## Finding the pressure that sets the lattice parameter c of Ti2NbMoO8 (C2/m)

Here the pressure is varied until the lattice parameter c of Ti2NbMoO8 (C2/m) lies within 0.003 Å of 4.698 Å. Every run uses PBEsol and the program Quantum ESPRESSO 7.5. The calculations can be carried out only at the following settings: 0, 2, 4 and 8 GPa.

The opening run is made at 0 GPa, and it returns 4.721 Å. It is known that pressure usually shortens the lattice parameters. With the present result too high, that points us towards 2 GPa, and the calculation there gives 4.710 Å.

From a linear estimate, about 4.2 GPa should hit the target. The closest available setting is 4 GPa, and its result is 4.698 Å. The value is now close enough to 4.698 Å, and no further runs are needed.